Searching crystals of three elements for a wanted estimated Vickers hardness

The question was which of 14 crystals of three elements had an estimated Vickers hardness of 5.2 GPa, within 0.5 GPa. We calculated the estimated Vickers hardness one candidate at a time, with PBE in VASP.

We started from earlier results. The table gives the mean nearest-neighbour distance for each candidate.

\begin{tabular}{lr}
\hline
candidate & mean nearest-neighbour distance (Å) \\
\hline
GaInP2 (P-4m2) & 2.4493 \\
AlGa2As3 (I-4m2) & 2.4845 \\
AlB2P3 (Imm2) & 2.0447 \\
GaB3P4 (P-43m) & 2.0568 \\
Al5GaN6 (P31m) & 1.9066 \\
In5AsP4 (Imm2) & 2.5880 \\
Si3Ge3N8 (R3) & 1.7744 \\
Al2SbAs (Pmc2\_1) & 2.5400 \\
Al4AsP3 (Cm) & 2.3924 \\
Al4SbP3 (Amm2) & 2.4232 \\
Al4P3N (P-43m) & 2.1379 \\
GaAlSb2 (Pmn2\_1) & 2.6915 \\
AlGa2As3 (P3m1) & 2.4842 \\
GaIn5As6 (Cm) & 2.6004 \\
\hline
\end{tabular}

Earlier results for crystals of three elements showed a pattern. Those with a larger mean nearest-neighbour distance mostly had a lower estimated Vickers hardness. This guided the choice.

We started with AlGa2As3 (P3m1). It gave 6.1 GPa. The result was above the target. We chose Al2SbAs, whose mean nearest-neighbour distance was larger at 2.5400 Å. It gave 4.9 GPa. This was the crystal we were looking for. The search stopped.